## Biaxial strain in the (001) plane as a control on the volume per atom of La4S5O (Cm)

Calculations with SevenNet-0+D3(BJ) in SevenNet are used to determine the biaxial strain in the (001) plane at which La4S5O (Cm) has a volume per atom of 24.525 Å³, to within 0.040 Å³. Calculations are available only at the following settings: -3.6, -2.4, -1.2 and 0 %.

Starting at 0 %, the result is 25.007 Å³.

The current value is too high, and the physics offers a clear guide here: stretching a crystal usually gives it more volume. Following this, the search turns to -1.2 %, where the value is 24.788 Å³.

Fitting a straight line to the last two results gives an estimate of about -2.6 %. The nearest available choice is -2.4 %, where the calculation returns 24.534 Å³.

This meets the target of 24.525 Å³ within the tolerance, which concludes the search after three runs.